## A target maximum zone-centre phonon frequency without LO shift among crystals that contain antimony

Here we search among 13 crystals that contain antimony for one with a maximum zone-centre phonon frequency without LO shift of 1060.76 cm⁻¹, within 20.00 cm⁻¹. Each candidate is calculated in turn with MACE-MPA-0+D3(BJ) in MACE 0.3.16. Before starting, we gather the mean nearest-neighbour distances of the candidates from earlier calculations, as shown in the table below.

| candidate | mean nearest-neighbour distance (Å) |
|---|---|
| CuSiSbS (R3m) | 2.273 |
| BiSbI6 (R3) | 3.038 |
| Bi3Sb5 (R3m) | 2.955 |
| Al4SbAs3 (P-43m) | 2.482 |
| BiSbS3 (R3m) | 2.734 |
| BiSbTe2S (C2/m) | 2.960 |
| In4SbAsP2 (R3m) | 2.598 |
| Al2Ga4Sb3P3 (Pmm2) | 2.446 |
| Li2TaSbO6 (R3) | 1.986 |
| BSbN2 (R3) | 1.601 |
| BiSb3Te5Se (R3m) | 3.026 |
| Ga4CdSb4S (R3m) | 2.577 |
| Sb3AsTe5S (R3m) | 2.920 |

Among crystals that contain antimony, a larger mean nearest-neighbour distance has mostly gone together with a lower maximum zone-centre phonon frequency without LO shift in earlier results. This helps us decide which candidate to try.

We start with Al2Ga4Sb3P3, which gives 407.41 cm⁻¹.

The value is too low. BSbN2 has a smaller mean nearest-neighbour distance, namely 1.601 Å, so it comes next, giving 1071.24 cm⁻¹.

With this result inside the tolerance, the search has found its crystal after two runs.